The minimum optical phonon frequency of CaMgTe2 (P3m1) is to be brought to 33.49 cm⁻¹, within 0.60 cm⁻¹, by choosing the biaxial strain in the (0001) plane. Each run is a PBEsol calculation in VASP 6.6.1. The runs are restricted to 0, +1.2, +2.4 and +3.6 %, and no other settings are available.

The first run, at 0 %, gives 26.96 cm⁻¹. Since the first run was already at an end of the range and came out too low, all remaining settings lie on one side. +1.2 % is next and gives 29.80 cm⁻¹.

A linear estimate from the last two runs puts the target near +2.8 %. We take the closest setting, +2.4 %, and obtain 32.34 cm⁻¹. Since the last step did not go far enough, +3.6 % is tried next, giving 35.26 cm⁻¹. Neither +2.4 % nor +3.6 % gives a result within the tolerance, although the target of 33.49 cm⁻¹ lies between them and no setting exists in between. The closest result is that of +2.4 %, namely 32.34 cm⁻¹. A straight line through the two results meets the target at about +2.9 %.